The question addressed was which of 13 crystals that contain hafnium would have a mean nearest-neighbour distance of 2.7909 Å with a tolerance of 0.0300 Å. Calculations with PBE in CP2K were performed on one candidate at a time.

The mean atomic mass of each candidate was already known and is listed in the following table.

| candidate | structure | mean atomic mass (u) |
|---|---|---|
| Ba2HfS4 | I4/mmm | 83.1 |
| HfTiO4 | Pc | 48.4 |
| BaSrHf2O6 | Pmm2 | 67.8 |
| HfV3 | Cmmm | 82.8 |
| Zr2HfNbSe8 | Pmm2 | 90.5 |
| HfTiSi2 | P2_1/m | 70.6 |
| HfTaGaCo3 | P-6m2 | 101.0 |
| Li2HfMoO6 | R3 | 38.4 |
| Hf2Fe4SnC | P4/mmm | 88.9 |
| Zr3Hf2O10 | R-3m | 52.7 |
| HfTi7Si7Ge | Pm | 48.9 |
| HfTi2VSi4 | Pmm2 | 54.7 |
| Hf3Pt | P6_3/mmc | 182.6 |

Earlier results for crystals that contain hafnium showed that those with a higher mean atomic mass mostly had a larger mean nearest-neighbour distance, and this guided the choice of candidates.

The first calculation, for BaSrHf2O6, yielded 2.2417 Å.

The value lay below the target, so the search moved to a higher mean atomic mass. For HfTaGaCo3, with 101.0 u, the calculation gave 2.5270 Å.

To raise the result, a candidate with a higher mean atomic mass was selected, namely Hf3Pt (182.6 u). It gave 2.9113 Å.

The search ended without a match. The results so far, together with the rule that guided the search, placed the mean atomic mass of the wanted crystal between 101.0 u and 182.6 u, but none of the untried candidates had a mean atomic mass in that range. The closest result was that of Hf3Pt, at 2.9113 Å.